This brief seeks the pressure that brings the c-axis lattice thermal conductivity at 300 K of SiC (R3m) to 436.3 W/(m K) within 10.0 W/(m K), using PET-OMAD-S in UPET. Runs can be performed only at 0, 5, 10 and 20 GPa.

A first run at 0 GPa yields 309.8 W/(m K).

An extreme setting was tried first and gave too low a value. The remaining options all lie on one side, so 10 GPa comes next: 438.3 W/(m K).

The run at 10 GPa gives 438.3 W/(m K), which meets the target of 436.3 W/(m K).

Interpolation between the runs puts exactly 436.3 W/(m K) at about 9.84 GPa.